**Finding the biaxial strain in the (11-20) plane at which VPbS2 (P6_3/mmc) reaches a target mean nearest-neighbour distance**

The question here is at which biaxial strain in the (11-20) plane the mean nearest-neighbour distance of VPbS2 (P6_3/mmc) reaches 2.44 Å, within 0.01 Å. Calculations with r2SCAN in VASP are used to answer it. Within this work, runs are possible at -3, -2, -1 and 0 % and at no other settings.

The first run, at 0 %, gives 2.50 Å.

It is known that stretching a crystal usually moves its atoms apart. With the present value too high, the next run therefore uses -1 %, which yields 2.48 Å.

A straight line through the last two runs reaches the target at about -3.0 %. The nearest available setting is -3 %, and it gives 2.44 Å.

This is within the tolerance, so the search ends here.

Gathered here, in order of execution, are all the runs discussed in the preceding paragraphs.

```
strain (%)  mean nearest-neighbour distance (Å)
0                                          2.50
-1                                         2.48
-3                                         2.44
```